**Setting the volume per atom of NiPd2PtSi2 (P-4m2) by varying the biaxial strain in the (100) plane**

The aim is a volume per atom of 14.336 Å³ for NiPd2PtSi2 (P-4m2), within 0.020 Å³. The biaxial strain in the (100) plane required is searched for with PBEsol in Quantum ESPRESSO 7.5. Calculations are available for -1.5, -0.75, 0, +0.75 and +1.5 % only.

The first calculation, at 0 %, results in 14.431 Å³.

It is known that stretching a crystal usually gives it more volume. As the current value is too high, -1.5 % is run next and gives 14.238 Å³.

The target is estimated at about -0.74 % by a straight line through the last two points. A run at -0.75 %, the nearest available setting, gives 14.340 Å³.

With this, the tolerance is satisfied. In total, three runs were made.